**Picking a crystal from crystals that contain phosphorus by its elastic constant C11**

The task is to pick out, among 8 crystals that contain phosphorus, one with an elastic constant C11 of 253.48 GPa, within 7.00 GPa. Each candidate is calculated in turn with PET-OMAD-S in UPET 0.3.1. What earlier calculations tell us about the volume per atom of the candidates is summarised in this table.

| candidate | volume per atom (Å³) |
|---|---|
| In4BiP3 (I-42m) | 27.99 |
| Na2LiInP2 (P-4m2) | 20.32 |
| Ga6SbAs4P (R3) | 23.09 |
| Al2SbP (P-4m2) | 24.43 |
| Nb6AlP (Pm-3) | 16.32 |
| AlIn4BP6 (P3m1) | 22.23 |
| BP (zinc blende) | 11.53 |
| Cu3PS4 (I-42m) | 16.74 |

Earlier results for crystals that contain phosphorus offer a useful guide: among them, a larger volume per atom mostly goes with a lower elastic constant C11. That pattern shapes the choice of which candidate to try.

The search starts with In4BiP3, which gives 74.24 GPa. The value lies below the target. A smaller volume per atom is needed, and Cu3PS4, with 16.74 Å³, gives 121.44 GPa. Being too low, the result points towards a smaller volume per atom, so BP is tried next. Its volume per atom is 11.53 Å³, and it yields 300.22 GPa. That is too high, so the next candidate should have a larger volume per atom: Nb6AlP, with 16.32 Å³. It gives 266.80 GPa. After four runs, the search ends without a match. Judging by the results gathered so far and the rule that steered the search, the crystal we are looking for should have its volume per atom somewhere between 16.32 Å³ and 16.74 Å³, yet none of the candidates still untried falls in that window. The nearest result came from Nb6AlP, at 266.80 GPa.